### Tuning the minimum direct gap of AlN (wurtzite) by varying the thickness of a film with (10-10) faces

Using GPAW with PBEsol, we search for the thickness of a film with (10-10) faces at which the minimum direct gap of AlN (wurtzite) equals 2.87 eV within 0.01 eV. The set of available settings is limited to 8.1, 10.8, 13.5 and 16.2 Å.

We start at 8.1 Å, which gives 2.68 eV. At the extreme setting the value is too low. With no setting further out to try, the search has to continue on the opposite side, and 13.5 Å is the next candidate. Its result is 2.87 eV. This result is close enough to the target, so no further runs are needed.